On the biaxial strain in the (001) plane required for a given density of ZrTiO4 (Cmmm)

To find the biaxial strain in the (001) plane at which ZrTiO4 (Cmmm) has a density of 4.87 g/cm³ (within 0.01 g/cm³), I ran a series of rigid-ion Morse calculations in LAMMPS 22 Jul 2025. No settings other than -1, -0.5, 0, +0.5 and +1 % can be used for the runs.

At 0 %, the calculation gives 4.84 g/cm³.

At this point the result is too low. It is known that stretching a crystal usually lowers its density, so the search moves to -0.5 %. This gives 4.87 g/cm³. That is close enough to the target of 4.87 g/cm³, and the search concludes after two runs.